Which of 13 films that contain selenium has a minimum direct gap of 1.22 eV, within 0.07 eV, was determined by calculating the minimum direct gap of the candidates one by one with PBE in the unnamed code.

Values of the mean nearest-neighbour distance are available from earlier calculations for all candidates and are collected in the following table.

| candidate | crystal structure | film | mean nearest-neighbour distance (Å) |
|---|---|---|---|
| NaLaSeO(11-20) | R3m | 4.0 Å | 2.340 |
| Sc2SeC(11-20) | R3m | 9.5 Å | 2.215 |
| Bi2Sb2Te5Se(010) | Cm | 4.3 Å | 2.771 |
| CdHgTeSe(11-20) | P3m1 | 4.6 Å | 2.649 |
| Cd2SeS(110) | – | 9 Å, S at the surface | 2.549 |
| ZnSe(11-20) | wurtzite | 8.1 Å | 2.421 |
| Cd2HgTe2Se(010) | Imm2 | 6.9 Å | 2.742 |
| Zn2SeS(11-20) | – | 8 Å, S at the surface | 2.332 |
| GeSnTeSe(11-20) | R3m | 10.6 Å | 2.703 |
| Cd6TeSe2S3(10-10) | P31m | 19.5 Å | 2.587 |
| PbSe(110) | rock salt | 8.8 Å | 2.881 |
| PbSeO3(001) | P2_1/m | 12.8 Å | 1.886 |
| CdPbSeS(11-20) | R3m | 8.5 Å | 2.585 |

Among films that contain selenium, a larger mean nearest-neighbour distance has been found in earlier results to go mostly with a smaller minimum direct gap, and the selection was guided accordingly. The calculation for Cd2SeS(110), chosen as the first candidate, yielded 1.34 eV. Since the value exceeded the target, CdPbSeS(11-20), with a larger mean nearest-neighbour distance of 2.585 Å, was calculated next, yielding 1.89 eV. Contrary to expectation, the value obtained for CdPbSeS(11-20) lies further from the target, showing that the mean nearest-neighbour distance alone does not govern the outcome. The search was continued. Since the value exceeded the target, Bi2Sb2Te5Se(010), with a larger mean nearest-neighbour distance of 2.771 Å, was calculated next, yielding 1.52 eV. The value being above the target, the next candidate was PbSe(110), which has a larger mean nearest-neighbour distance (2.881 Å). It gave 1.22 eV. Since this result lies within the tolerance, the search was concluded with this crystal.